Tuning the band gap of BaO (NiAs type) through the pressure

Using LDA in VASP 6.6.1, we search for the pressure that gives BaO (NiAs type) a band gap of 2.27 eV, within 0.01 eV. The choice is limited to 0, 4, 8, 12 and 16 GPa, because runs were possible only at these settings.

Starting at 0 GPa gives a value of 2.35 eV. With the first run at the limit of the range and its value too high, only the settings on the far side were left to try. 8 GPa came next and gave 2.23 eV.

A linear estimate based on the last two runs points to about 5.3 GPa. We therefore run at 4 GPa, the closest available setting, and obtain 2.29 eV. Settings 4 GPa and 8 GPa are neighbours, and their results bracket 2.27 eV. Since neither result falls within the tolerance, no setting was found. The closest result, 2.29 eV, belongs to 4 GPa. A linear estimate places the target at about 5.3 GPa.